The question here is which share of Ru replaced by Ir sets the volume per atom of RuSe2 (Pa-3) to 17.8 Å³, within 0.1 Å³, and we answer it with PBEsol calculations in VASP. Only the settings 0, 25, 50, 75 and 100 % are open to calculation.

Our first run uses 25 % and returns 17.4 Å³.

The value is too low. With only one run we cannot tell the direction, so we try 75 % as well and obtain 17.9 Å³.

This is close enough to the target of 17.8 Å³, which ends the search after two runs.

The runs, interpolated, give about 65.0 % for exactly 17.8 Å³.